Matching a target ionisation energy in ScN (rock salt) by varying the thickness of a film with (001) faces

The thickness of a film with (001) faces is sought at which the ionisation energy of ScN (rock salt) reaches 3.56 eV, within 0.01 eV. This is answered by calculations with PBE in ABINIT 10.8.3. Available settings: 4.5, 6.8, 9 and 11.3 Å. No other settings can be run.

First, 9 Å is tried. It gives 3.53 eV. Too low a value is obtained. One run does not show the direction. A second run is therefore made at 4.5 Å, with 3.35 eV. That step led away from the target. The next run is made at 11.3 Å, giving 3.56 eV. The result is close enough to 3.56 eV, and the search is complete.